We look for a crystal with a transverse speed of sound of 3.195 km/s, within 0.030 km/s, among 9 crystals that contain cobalt. Each candidate is calculated separately with MACE-MPA-0, using MACE.

The table below gives the known mean atomic mass of every candidate.

| candidate | mean atomic mass (u) |
|---|---|
| MnCoGe2 (C2/m) | 64.78 |
| AlCo (CsCl type) | 42.96 |
| CoPtW6 (P4/mmm) | 169.63 |
| FeCoNi4Pt6 (I4/mmm) | 126.67 |
| MnFe2Co (Imma) | 56.39 |
| TiCo8Mo3 (P-4m2) | 67.27 |
| YCo4Ni (Cmmm) | 63.89 |
| Ta2CoMo (Heusler) | 129.20 |
| Ti3Co3Si2Pb (P-62m) | 64.86 |

Previous work on crystals that contain cobalt indicates that a higher mean atomic mass usually accompanies a lower transverse speed of sound. This relation helps decide which candidate to try next.

The first calculation, for Ta2CoMo, yields a transverse speed of sound of 2.567 km/s. As the result falls short of the target, we turn to a crystal with a lower mean atomic mass, namely TiCo8Mo3 (67.27 u), which yields 2.889 km/s. To raise the value toward the target, we move to a lower mean atomic mass with MnFe2Co, whose mean atomic mass is 56.39 u. Its result is 3.189 km/s. This crystal is therefore the one that was looked for, and the search ends here.